The following question is considered: at which biaxial strain in the (001) plane is a mean nearest-neighbour distance of 1.8725 Å obtained for TiO2 (C2/m), within 0.0010 Å? It is answered by calculations with PET-OMat-S in UPET 0.3.1. The settings open to calculation are restricted to -1.6, -0.8, 0, +0.8 and +1.6 %.

A value of 1.8661 Å results from the first run, at 0 %. The value obtained so far is too low. Since stretching a crystal usually moves its atoms apart, the next run is made at +0.8 %, which gives 1.8720 Å. With this result the target of 1.8725 Å is reached within the tolerance, and the search is ended.